Which of the 8 crystals that contain titanium has a volume per atom of 14.70 Å³, within 0.20 Å³? To answer this, candidates were calculated one after another with r2SCAN in VASP. The following table gives the known mean atomic mass of each candidate.

| candidate | structure | mean atomic mass (u) |
|---|---|---|
| HfTi3Nb2N6 | P4/mmm | 49.33 |
| ZrTi3N4 | C2/m | 36.36 |
| ZrTi3N4 | R-3m | 36.36 |
| TiNiO3 | R3c | 30.91 |
| BaTi2PbO6 | I4mm | 53.63 |
| LiHfTiBiO6 | F-43m | 53.83 |
| BaSrTiPbO6 | Pmm2 | 57.60 |
| TiSn3Se2S6 | C2 | 62.86 |

Among crystals that contain titanium, earlier results show that a higher mean atomic mass generally goes with a larger volume per atom. This trend guided the choice of candidates.

We began with LiHfTiBiO6, for which the volume per atom was calculated to be 12.40 Å³. Since the value was too low, BaSrTiPbO6 was calculated next, its mean atomic mass of 57.60 u being higher. The result was 14.13 Å³. With the result below the target, the search moved to TiSn3Se2S6, whose mean atomic mass is higher at 62.86 u, and obtained 23.77 Å³. On the basis of the results obtained so far and the rule that guided the search, the sought crystal should have a mean atomic mass between 57.60 u and 62.86 u. None of the untried candidates falls within this range. The closest value found was that of BaSrTiPbO6, at 14.13 Å³.